The target is a maximum zone-centre phonon frequency without LO shift of 591.7 cm⁻¹ for HfNbC2 (P4/mmm), with an accepted deviation of 4.0 cm⁻¹. The required biaxial strain in the (100) plane is found from a series of PET-MAD-S 1.6 calculations in UPET. Only the settings -1.6, -0.8, 0, +0.8 and +1.6 % are available for runs.

The initial setting is 0 %, for which the calculation gives 614.4 cm⁻¹.

The result is too high, and one run does not show which way the setting should be changed. A second run is therefore made at -0.8 %, giving 635.4 cm⁻¹.

A straight line through the last two runs reaches the target at about +0.86 %. The nearest available setting, +0.8 %, is used next and gives 593.8 cm⁻¹.

With this result inside the tolerance, the search is complete after three runs.